Screening crystals that contain tungsten for a chosen effective electron mass

Which of 13 crystals that contain tungsten has an effective electron mass of 2.039 mₑ, within 0.050 mₑ? The search answers this by calculating one candidate at a time with r2SCAN in VASP. For each candidate, the band gap is already known from previous calculations. The table collects these values.

```
candidate,band gap (eV)
WSiSn2O8 (R3m),2.28
WPb3O6 (Fm-3m),0.55
Ba2SrWO6 (R-3),3.43
WPbO4 (P2_13),4.86
Ba2ZnWO6 (Fm-3m),3.40
Ba2WTeO8 (I-4),3.84
WSnO5 (Pmn2_1),1.14
V2WO8 (Cmm2),1.26
WSnO5 (C2),2.69
Sr2WTeO8 (I-4),3.74
BaWMoPbO8 (I-4),3.85
Sr3WO6 (R-3),3.65
Ca2WTeO8 (I-4),3.64
```

For crystals that contain tungsten, earlier results link band gap and effective electron mass. A higher value of one mostly comes with a higher value of the other. The choice of candidates follows this.

The first candidate is V2WO8. Its effective electron mass comes out as 0.834 mₑ.

Too low a value calls for a larger band gap. The next candidate is Ba2SrWO6, at 3.43 eV. The result is 0.849 mₑ.

The value is below the target. The next candidate should have a larger band gap. WPbO4 has 4.86 eV, and it gives 3.042 mₑ.

A straight line through the last two results puts the target at a band gap of about 4.21 eV. Among the remaining candidates, BaWMoPbO8 comes nearest, at 3.85 eV. It gives 2.013 mₑ.

The target of 2.039 mₑ is reached within the tolerance. This crystal is the answer, found after four runs.